At which biaxial strain in the (010) plane does the volume per atom of Zn2CdTe2Se (Cm) reach 28.6 Å³, within 0.1 Å³? Calculations with PBEsol in the unnamed plane-wave code can answer this. Runs were possible at a fixed set of settings only. These were -2.4, -1.2, 0, +1.2 and +2.4 %.

The first run is at 0 %. It gives 27.8 Å³. The search tries +1.2 % next and gets 28.2 Å³. The reason for this choice is simple. The value was too low, and stretching a crystal usually gives it more volume. A straight line through the last two runs hits the target at about +2.4 %. The nearest available setting is +2.4 %. It gives 28.6 Å³. That is within the tolerance, and the search ends.